We search for the share of Ta replaced by Nb that sets the lattice parameter a of TaN (WC type) to 2.9683 Å within 0.0008 Å. Each run uses MACE-MPA-0 in MACE. Calculations are available only at 0, 33.3, 66.7 and 100 %.

At 33.3 %, the first calculation yields 2.9736 Å.

The first value is too high. To learn which way to move, we run at 100 %. This gives 2.9579 Å.

We draw a straight line through the last two results. It reaches the target at about 56 %. At 66.7 %, the nearest option, we obtain 2.9688 Å.

With this result inside the tolerance, the search stops.